# A search through crystals of space group P4/mmm that contain oxygen for a given elastic constant C13

Which of 12 crystals of space group P4/mmm that contain oxygen has an elastic constant C13 of 22.23 GPa, within 4.00 GPa? To find out, the elastic constant C13 is calculated with MACE-MPA-0 in MACE 0.3.16, one candidate at a time.

What earlier calculations tell us about the mean nearest-neighbour distance of the candidates is summarised in this table.

\begin{tabular}{lr}
\hline
candidate & mean nearest-neighbour distance (Å) \\
\hline
NaInO & 2.26 \\
SrCaCd2O4 & 2.30 \\
SrCaTa2O6 & 2.18 \\
ReWO6 & 1.90 \\
Ba2RuPbO6 & 2.23 \\
TiSnPb2O6 & 2.15 \\
KSn2BiO6 & 2.20 \\
Mg2HfTiO6 & 2.08 \\
Ba2SrRu3O9 & 2.17 \\
SrNb2PbO6 & 2.21 \\
Ca2CuBiO4 & 2.25 \\
Ba2GeSnO6 & 2.16 \\
\hline
\end{tabular}

In earlier calculations on crystals of space group P4/mmm that contain oxygen, a larger mean nearest-neighbour distance has mostly been accompanied by a lower elastic constant C13, which gives the search a sensible direction. To start with, SrCaTa2O6 is calculated and gives 99.25 GPa. Since the value is above the target, the search moves to a crystal with a larger mean nearest-neighbour distance, namely SrCaCd2O4 (2.30 Å), which gives -4.32 GPa. A linear estimate places the target at a mean nearest-neighbour distance of around 2.27 Å, so the next candidate is NaInO, whose mean nearest-neighbour distance is 2.26 Å. It gives 22.75 GPa. This result is close enough to the target of 22.23 GPa, which makes this crystal the one sought.